Among 9 crystals of space group I4mm that contain copper, we look for one with a volume per atom of 12.31 Å³, within 0.20 Å³. The volume per atom is calculated for one candidate at a time with PBE in SIESTA 5.4.2. The mean atomic mass of every candidate is already known and is listed in the table below.

| candidate | mean atomic mass (u) |
|---|---|
| InCu2Au2Sb | 126 |
| BaZrCuO4 | 51 |
| InCu2AgAu2 | 124 |
| AlNiCu | 50 |
| InCu2Au2Bi | 141 |
| AlCuRu | 64 |
| AlCuPtRu2 | 98 |
| NiCu2AuSn2 | 103 |
| Cu2AuPdSn2 | 111 |

In earlier results for crystals of space group I4mm that contain copper, the mean atomic mass and the volume per atom have mostly risen together, so that a higher mean atomic mass meant a larger volume per atom. The search follows this trend.

The first candidate is BaZrCuO4, whose volume per atom comes out at 13.80 Å³.

Too high, so we move to a lower mean atomic mass. The choice is AlNiCu, whose mean atomic mass is 50 u, and its result is 12.24 Å³.

This is close enough to the target of 12.31 Å³, so this crystal is the one the search was looking for, found after two runs.